Finding the pressure that gives KSc2CuO4 (C2/m) a chosen mean nearest-neighbour distance

For KSc2CuO4 (C2/m), the question is which pressure brings the mean nearest-neighbour distance to 1.983 Å within 0.001 Å. Calculations with PBEsol in GPAW 26.7.0 were used to find out. In practice, runs were possible at the following settings and no others: 0, 2, 4 and 8 GPa.

At 0 GPa, the first calculation gives 1.995 Å. It is known that pressure usually brings the atoms closer together. As the result up to this point was too high, this pointed towards 4 GPa, which gave 1.987 Å. The change was in the right direction but too small, so a run was made further along at 8 GPa, giving 1.983 Å. This is within the tolerance, so the search ended here.